**The mean nearest-neighbour distance of BaS (rock salt) as a function of biaxial strain in the (001) plane**

Calculations with WC, done in SIESTA, are used to find the biaxial strain in the (001) plane at which the mean nearest-neighbour distance of BaS (rock salt) comes to 3.165 Å, within a tolerance of 0.001 Å. For reference, the available settings are 0, +0.5, +1 and +1.5 %, and no others.

A first run is made at +0.5 %. The result is 3.170 Å. Since the result is too high and the direction is not yet known, the next run is at 0 %. It yields 3.175 Å. A linear estimate from the last two runs puts the target near +1.00 %. The closest setting that can be used is +1 %, and it gives 3.165 Å. That is close enough to the target of 3.165 Å, and the search stops here.